Finding the right strain along [001] under uniaxial stress for a chosen density in CsCeO2 (P4/mmm)

The goal is a density of 5.914 g/cm³ for CsCeO2 (P4/mmm), give or take 0.007 g/cm³. The question is what strain along [001] under uniaxial stress gets there. We use LDA calculations in GPAW to find out. Runs were possible at a fixed set of settings only. These were -1, 0, +1 and +2 %.

The search begins at 0 %, with a result of 5.960 g/cm³. The current value is too high. Here the physics helps, since stretching a crystal usually lowers its density. The next setting is therefore +2 %. It gives 5.866 g/cm³. Fitting a straight line to the last two runs gives about +1.0 %. So the next run is at +1 %. It gives 5.913 g/cm³. This is close enough to the target of 5.914 g/cm³. The search stops after three runs.